**Which biaxial strain in the (001) plane gives BaTiO3 (cubic perovskite) the volume per atom we want**

At what biaxial strain in the (001) plane does BaTiO3 (cubic perovskite) reach a volume per atom of 12.873 Å³, to within 0.020 Å³? I run r2SCAN calculations in the unnamed code to answer that. The available runs cover -0.8, 0, +0.8 and +1.6 %, with nothing in between.

My first run is at 0 %. It gives 12.743 Å³. At this point the result is too low, and stretching a crystal usually gives it more volume. That points to +0.8 %, and the run there gives 12.875 Å³. This meets the target 12.873 Å³ within the tolerance, so no further runs are needed.